## Tuning the maximum zone-centre phonon frequency without LO shift of TiC (rock salt) by pressure

For TiC (rock salt), the pressure giving a maximum zone-centre phonon frequency without LO shift of 536.01 cm⁻¹, within 2.00 cm⁻¹, is located through PBE calculations in CP2K. The available settings are limited to 0, 3, 6 and 9 GPa. No other values can be run.

Starting at 3 GPa gives 525.42 cm⁻¹. Below target, direction unknown. Next run at 6 GPa: 536.58 cm⁻¹.

This is close enough to 536.01 cm⁻¹. The search is complete. Exactly 536.01 cm⁻¹ corresponds to roughly 5.85 GPa, by interpolation between the runs.